The goal is a formation energy of -1.545 eV/atom for HfTi2Nb3N6 (Pmm2), within 0.002 eV/atom. We vary the share of Nb replaced by Ta and calculate each setting with PET-OMAD-S in UPET. We pick the answer from 0, 33.3, 66.7 and 100 %, because those are the only settings we can run.

We begin with 0 %, which gives -1.577 eV/atom. Our first run sits at an extreme setting, and its value comes out too low. Only settings on one side remain, so we try 66.7 % next, which gives -1.558 eV/atom. We keep going the same way and try 100 %, which gives -1.544 eV/atom. With this result inside the tolerance, the search is complete.